### Screening crystals of space group P-1 that contain nitrogen for a given minimum direct gap

The task is to find, among 8 crystals of space group P-1 that contain nitrogen, one with a minimum direct gap within 0.1 eV of 2.1 eV. Each candidate requires a separate r2SCAN+rVV10 calculation in the unnamed plane-wave code. Known volume per atom of the candidates (earlier calculations):

| candidate | volume per atom (Å³) |
|---|---|
| H5C5N3O | 9.2 |
| SiH22C16Br6N2F2 | 11.7 |
| SnH22C16Br6N2F2 | 12.2 |
| H3C4S2NO | 12.0 |
| TeH5C5N3 | 12.0 |
| PbH22C16Br6N2F2 | 12.3 |
| H2C9S2I2N2 | 15.7 |
| H5C5SN3 | 10.3 |

In earlier results for crystals of space group P-1 that contain nitrogen, the minimum direct gap mostly falls as the volume per atom rises: a larger volume per atom goes with a smaller minimum direct gap. The candidates are chosen accordingly.

The first run, on PbH22C16Br6N2F2, yields 1.3 eV. The value is below the target, which calls for a smaller volume per atom. H5C5SN3, at 10.3 Å³, gives 2.1 eV. With this result the crystal matches the target of 2.1 eV within the tolerance, and the search stops.